An effective hole mass of 0.784 mₑ, within 0.060 mₑ, is the target for a search among 11 crystals of four elements. Each candidate is calculated in turn with PBEsol in Quantum ESPRESSO.

For each candidate, the minimum direct gap has been obtained in earlier calculations. The values are as follows.

```
candidate   structure  minimum direct gap (eV)
ScAl2InSe6         R3                      1.3
Y2ScAlO6          R-3                      4.4
Mg3CdSeS3        P3m1                      2.0
MgZn2CdS4          Pm                      1.8
K2SrNb2O7      I4/mmm                      1.9
MgZnCdS3         P3m1                      1.7
BaSrCdP2       Cmc2_1                      0.9
SrSc2ZrO6      P2_1/c                      3.0
Ba3In2O5F2     I4/mmm                      2.7
LaYSc2O6         P3m1                      3.4
Zn2Al3InO8       R-3m                      2.9
```

The choice is guided by earlier results for crystals of four elements, in which a larger minimum direct gap mostly came with a larger effective hole mass.

A value of 1.893 mₑ is calculated for the first candidate, K2SrNb2O7. With the result too high, BaSrCdP2 is calculated next, as its minimum direct gap of 0.9 eV is smaller. The value obtained is 0.325 mₑ. From a straight line through the two most recent points, a minimum direct gap of about 1.2 eV is expected to meet the target. Among those left, ScAl2InSe6 (1.3 eV) is nearest, and its result is 0.794 mₑ. The crystal sought is thereby found, and no further candidates are examined.